### Search among crystals with the Heusler structure that contain ruthenium by Fermi velocity

Which of 10 crystals with the Heusler structure that contain ruthenium has a Fermi velocity of 4.4 ×10⁵ m/s, within 0.1 ×10⁵ m/s? The Fermi velocity is calculated for one candidate at a time with PBEsol in Elk 10.4.9. Structural relaxation preceded the calculations and was done with PBE. The following table lists the known mean atomic mass of every candidate.

```
candidate	mean atomic mass (u)
TiNbRu2	86
Al2RhRu	64
AlRu2Mo	81
TiAlRu2	69
TiTaRu2	108
TaAgRu2	123
NbAgRu2	101
Al2NiRu	53
TiAgRu2	89
Al2CoRu	53
```

Guiding the choice is a trend seen in earlier results for crystals with the Heusler structure that contain ruthenium: a higher mean atomic mass mostly goes with a lower Fermi velocity.

Starting with TiAlRu2, the calculation gives 3.3 ×10⁵ m/s. This is too low, so a crystal with a lower mean atomic mass comes next: Al2NiRu, whose mean atomic mass is 53 u. It gives 4.4 ×10⁵ m/s. The target of 4.4 ×10⁵ m/s is met within the tolerance by this crystal, and no further candidates are needed.